From a set of 9 crystals that contain tungsten, a crystal with an elastic constant C11 of 348.30 GPa, allowing a deviation of 10.00 GPa, is to be found. Each candidate is calculated individually in UPET at the PET-OMat-S level.

Values of formation energy from earlier calculations are given for each candidate in the following table.

| candidate | formation energy (eV/atom) |
|---|---|
| HfWSiC (R3m) | -0.30 |
| NiWP2 (P-3m1) | -0.39 |
| AlCo2W (P4/mmm) | -0.14 |
| Fe4W (I4/m) | 0.11 |
| W2MoC3 (P-6m2) | -0.19 |
| VMn4Cr2W (R-3m) | -0.01 |
| TiCu4W (F-43m) | 0.18 |
| TiW2 (I4/mmm) | -0.05 |
| TaNbW2CN3 (P4mm) | -0.45 |

For crystals that contain tungsten, it is known from earlier results that a higher formation energy is mostly accompanied by a lower elastic constant C11. This trend is used to select the next candidate.

The first candidate is TiCu4W, for which an elastic constant C11 of 249.15 GPa is obtained.

The last result falls short of the target. A candidate with a lower formation energy is therefore calculated: VMn4Cr2W (-0.01 eV/atom), which yields 353.37 GPa.

The target is thereby met within the tolerance, and this crystal is taken as the one looked for.